### Picking one of the crystals that contain sulfur by its volume per atom

We have 15 crystals that contain sulfur. We want one with a volume per atom of 29.89 Å³, give or take 0.50 Å³. Each candidate is calculated separately with r2SCAN in VASP.

For each candidate, the mean atomic mass is already known. Here it is:

```
candidate	structure	mean atomic mass (u)
Na2HgS2	I4/mmm	62.1
CaS2	Immm	34.7
CdCu2SnSe2S2	Fmm2	72.5
AgSbS2	Pnma	73.4
Mg2AlCuS4	I-42m	33.4
Li2S	antifluorite	15.3
AgAuSeS	R3m	104.0
MgSn2S3	Immm	59.7
Sr3Ga2S6	I4/mmm	54.1
SnBiPS6	R3	61.2
Zn2SeS	P4/nmm	60.4
CaYSbS	P4/mmm	70.7
Sn2SN2	P6_3/mmc	59.5
HgSnS2	P-4m2	95.9
MgCd2S3	Immm	57.6
```

Earlier results for crystals that contain sulfur show a trend. Those with a higher mean atomic mass mostly have a larger volume per atom. We use this to guide the choice. We start with Zn2SeS. The result is 17.58 Å³. The result is too low, so the next mean atomic mass should be higher. HgSnS2 has 95.9 u. It gives 29.82 Å³. That is close enough to the target. This crystal is the one, and it took two runs to find.